Finding the pressure that gives Al2CdS4 (I-4) a target band gap

Here we search for the pressure that brings the band gap of Al2CdS4 (I-4) to 3.017 eV within 0.003 eV, using PBEsol in Quantum ESPRESSO. We can only run the calculation at the following settings: 0, 2, 4 and 6 GPa.

At 0 GPa, the starting point, the result is 2.810 eV. With the first run at one end of the range giving too low a value, the search can only continue toward the other end. The next step is 2 GPa, which yields 2.948 eV. The last step went the right way but not far enough, so we go further, to 6 GPa. This gives 3.027 eV. The runs at 2 GPa and 6 GPa enclose the target. The next one, at 4 GPa, gives 3.019 eV. That is within the tolerance, and the search ends here. Interpolated between the runs, exactly 3.017 eV corresponds to about 3.94 GPa.